## Worked example: finding the strain along [100] under uniaxial stress at which HfGeSn2O8 (Cmm2) reaches a chosen minimum direct gap

Let us find the strain along [100] under uniaxial stress at which HfGeSn2O8 (Cmm2) reaches a minimum direct gap of 2.544 eV, to within 0.020 eV. We try settings one at a time, calculating each with VASP at the r2SCAN level. The atomic positions and cell shapes were taken from a relaxation with LDA. Only the settings -3, -1.5, 0, +1.5 and +3 % are open to us, so we work with these.

Run one is at −3 % and yields 2.993 eV.

We began at one end of the range and got a value above the target. The search can only continue in one direction now. Trying 0 % gives 2.763 eV.

A straight line through the last two runs reaches the target at about +2.9 %. The nearest available setting is +3 %, and it gives 2.540 eV.

That is close enough to the target of 2.544 eV, and we can stop.